## Search among crystals of space group F-43m for a specified density

This search concerns 11 crystals of space group F-43m, of which one with a density within 0.20 g/cm³ of 1.96 g/cm³ is to be found. Each candidate is evaluated separately in UPET 0.3.1 with PET-MAD-S 1.6.

The table below lists the candidates together with their mean atomic mass, which is available beforehand.

```
candidate	mean atomic mass (u)
Ta4InTe4Se4	128
Ta4GaTe4Se4	125
CsRbTlBiCl6	84
HfTiIr4	166
CaLiTl2	114
TiSiO4	23
CsRbInAuCl6	74
Li2ZnAl	27
Li2GaPt	70
TiAlAgPd	72
Ta4AlTe4Se4	121
```

For crystals of space group F-43m, earlier results indicate that the density is mostly higher where the mean atomic mass is higher. The candidates are chosen on this basis. TiAlAgPd was calculated first and yielded 7.65 g/cm³. As the last result is too high, Li2ZnAl, with a lower mean atomic mass (27 u), was calculated next and gave 2.99 g/cm³. Since the value was above the target, TiSiO4 was tried next, with a lower mean atomic mass of 23 u. The result was 1.90 g/cm³. This crystal reproduces 1.96 g/cm³ within the tolerance and is therefore the one that was looked for.